We search 11 crystals that contain phosphorus for a maximum atomic spin moment of 7.0 μB, within 0.2 μB, and calculate the maximum atomic spin moment for one candidate at a time with PBE+U in VASP. Earlier calculations supply the volume per atom for all candidates, and I list them here.

| candidate | volume per atom (Å³) |
|---|---|
| Zn2CrP2O9 (C2) | 13.38 |
| CoRu2P2O10 (P2_1/c) | 11.77 |
| Eu6Pd6P17 (I-43m) | 20.05 |
| MnCo2P2O8 (P2_1/c) | 11.87 |
| Rb2Fe2P2O9 (P-1) | 18.45 |
| VCoP2O8 (P2_1/m) | 12.00 |
| EuFe4P2 (P4_2/mnm) | 13.35 |
| Gd5Ga2P (Amm2) | 26.08 |
| CsMnP3O9 (P-6c2) | 15.68 |
| Gd3GaP3 (Pnma) | 22.96 |
| CrNiPO5 (C2/c) | 11.08 |

The choice follows a trend from earlier results. In crystals that contain phosphorus, the maximum atomic spin moment is mostly larger when the volume per atom is larger.

We begin the search with VCoP2O8. Its maximum atomic spin moment comes out as 2.8 μB. This is below the target, so we pick a crystal with a larger volume per atom next: Gd3GaP3, with a volume per atom of 22.96 Å³. It gives 7.0 μB. The search stops here, after two runs, because this crystal meets the target closely enough.